### Tuning the strain normal to the plane of Tl3AsS3 (R3m) by biaxial strain in the (0001) plane

At which biaxial strain in the (0001) plane does the strain normal to the plane of Tl3AsS3 (R3m) come to -0.724 %, within 0.200 %? I settle this with vdW-DF-cx calculations in SIESTA. I can run the calculations only at the following settings: -1.6, -0.8, +0.8 and +1.6 %.

My first calculation is at -1.6 %, with a result of 1.770 %. The last run left the value too high. Given that a crystal that is stretched in a plane usually gets thinner across it, the next setting should be +0.8 %. With it I get -0.852 %. This is close enough to -0.724 %, so no further run is needed. Interpolating between the runs, I would expect exactly -0.724 % at about +0.683 %.